At what biaxial strain in the (100) plane does the mean nearest-neighbour distance of In2Si2O7 (C2/m) come to 1.723 Å, within 0.001 Å? Calculations with PET-OMAD-S in UPET 0.3.1 provide the answer. I could run the calculations only at the following settings: 0, +0.75, +1.5 and +2.25 %.

The starting point was +2.25 %, where the value came out as 1.734 Å. The last result was too high, and because stretching a crystal usually moves its atoms apart, the following run used +1.5 %. It returned 1.730 Å. The last two runs, joined by a straight line, point to about +0.19 %. I therefore calculated at 0 % and obtained 1.723 Å. This is within the tolerance, so the search ended there after three runs.